### Locating the biaxial strain in the (111) plane at which Mg3CdO4 (Pm-3m) attains a given density

Using r2SCAN in VASP 6.6.1, we determined the biaxial strain in the (111) plane required for the density of Mg3CdO4 (Pm-3m) to equal 4.99 g/cm³ within 0.01 g/cm³. Runs are available at -1.5, -1, -0.5 and 0 % and at no other settings.

The first calculation, at -0.5 %, gave 4.92 g/cm³. It is known that stretching a crystal usually lowers its density. With the current value too low, the search moved to -1 %, where the result was 4.95 g/cm³. A linear estimate based on the last two runs places the target near -1.67 %. We therefore calculated at -1.5 %, the closest available setting, and obtained 4.99 g/cm³. The result is within the tolerance, and no further runs were needed. In total the search took three runs.